We next determine the biaxial strain in the (0001) plane that gives Zr3HfN4 (P-6m2) a mean nearest-neighbour distance of 2.272 Å, within 0.001 Å, through a series of PET-OMat-S calculations in UPET 0.3.1. Runs are available at -2.25, -1.5, -0.75 and 0 % and at no other settings.

A first run at 0 % returns 2.288 Å.

The value so far is too high. Since stretching a crystal usually moves its atoms apart, the next run moved to -0.75 %, which gave 2.280 Å.

Following a straight line through the two most recent runs, we expect the target around -1.50 %. At -1.5 %, the nearest available setting, we obtain 2.272 Å.

The result falls within the tolerance, so this setting is the one we keep.